Finding a crystal with a given isotopically pure lattice thermal conductivity at 300 K among crystals of space group P3m1

Using UPET 0.3.1 with PET-OMat-S, the isotopically pure lattice thermal conductivity at 300 K was computed candidate by candidate to find which of 10 crystals of space group P3m1 comes to 4.8 W/(m K) within 0.6 W/(m K).

From earlier calculations, the transverse speed of sound is already known for every candidate. These values are collected below.

| candidate | transverse speed of sound (km/s) |
|---|---|
| AlIn5Sb3As3 | 1.987 |
| Al3Ga2InSb6 | 2.281 |
| Cd3HgTe2Se2 | 1.534 |
| Ga3InSb2As2 | 2.315 |
| YScAlN3 | 4.660 |
| BeCd5Te4Se2 | 1.668 |
| Zn5HgSe2S4 | 2.337 |
| AlGa2Sb2P | 2.647 |
| Cd5HgTe4Se2 | 1.526 |
| AlGaBAs3 | 3.179 |

Earlier results for crystals of space group P3m1 show that those with a higher transverse speed of sound mostly have a higher isotopically pure lattice thermal conductivity at 300 K. This trend guided the choice of candidates. For AlGa2Sb2P, the first candidate, the result is 15.8 W/(m K). The value lies above the target. The search therefore moves to Cd5HgTe4Se2, whose transverse speed of sound of 1.526 km/s is lower, and obtains 1.6 W/(m K). A straight line through the last two results puts the target at a transverse speed of sound of about 1.779 km/s. Of the remaining candidates, BeCd5Te4Se2 comes nearest (1.668 km/s) and gives 2.4 W/(m K). Below target. Next is AlIn5Sb3As3, chosen for its higher transverse speed of sound (1.987 km/s), with the result 5.2 W/(m K). The search thus ends with this crystal, which meets the target within the tolerance.